# Which pressure brings Al3BN4 (P3m1) to the wanted minimum direct gap?

We look for the pressure at which the minimum direct gap of Al3BN4 (P3m1) reaches 4.36 eV, within 0.01 eV, and answer this with PBE calculations in VASP. We restrict the search to 0, 2, 4 and 6 GPa, since the setup allows runs at these settings only.

The first run, at 2 GPa, gives 4.28 eV.

Since the value is too low and one point gives no direction, we make a second run at 4 GPa. It yields 4.36 eV.

This lies within the tolerance, and the search closes after two runs.